### Searching crystals of space group P2_1/c for a wanted band gap

We are looking for a crystal among 10 crystals of space group P2_1/c whose band gap is 1.644 eV to within 0.200 eV. The band gap is calculated for one candidate after another, using PBEsol in Quantum ESPRESSO. Before starting, it helps to look at the formation energy of the candidates, which earlier calculations have already provided.

```
candidate  formation energy (eV/atom)
OsSbS                          -0.323
La2ScInO6                      -3.096
CaMgO4                         -1.872
NbNO                           -1.903
IrMoO4                         -1.394
TaIrO4                         -1.800
PdPtSe4                        -0.266
CaLa2HfO6                      -3.501
CaLa2TiO6                      -3.388
MgSc2ZrO6                      -3.350
```

Among crystals of space group P2_1/c, earlier results show that the band gap is mostly smaller when the formation energy is higher. This guided which candidate we tried.

Our first choice is OsSbS, with a calculated band gap of 1.125 eV. This is too low, so we next take a crystal with a lower formation energy: TaIrO4, whose formation energy is -1.800 eV/atom. It gives 0.261 eV. Against the rule of thumb, TaIrO4 takes us further from the target. The formation energy is clearly not the whole story, but the search goes on. We need to bring the value up, so the next crystal should have a lower formation energy. We pick La2ScInO6 (-3.096 eV/atom) and get 4.201 eV. The last two results define a straight line, which meets the target at a formation energy of about -2.255 eV/atom. Of the remaining candidates, NbNO with -1.903 eV/atom is nearest to this, and it gives 1.571 eV. This crystal is therefore the one we set out to find, with 1.644 eV as the target, and no further candidates needed checking.